### Selecting from crystals of space group C2/m that contain gallium by bulk modulus

Our task is to find, among 9 crystals of space group C2/m that contain gallium, a crystal with a bulk modulus of 41.44 GPa, within 6.00 GPa. Each candidate is calculated in turn with PET-OMat-S, using UPET.

Before starting, we list the mean nearest-neighbour distance of each candidate, which is known from earlier calculations.

```
candidate,mean nearest-neighbour distance (Å)
Li2ScGaO4,2.0635
NaLiGa8,2.6887
YSc6GaN8,2.2006
Ga2Ru3Sb2,2.5774
Li6ZnGa2,2.6057
Y2Al4GaInN8,2.1208
ScGaInN3,2.1978
ScAl2Ga2N5,2.0588
SrScGa8,2.6517
```

Our choice is guided by earlier results for crystals of space group C2/m that contain gallium, in which a larger mean nearest-neighbour distance mostly went along with a lower bulk modulus.

Our first choice is SrScGa8, for which we obtain 54.90 GPa. This is too high, so a crystal with a larger mean nearest-neighbour distance is chosen next: NaLiGa8, with a mean nearest-neighbour distance of 2.6887 Å. It gives 39.26 GPa. This crystal thus meets the target of 41.44 GPa within the tolerance, and the search is complete after two runs.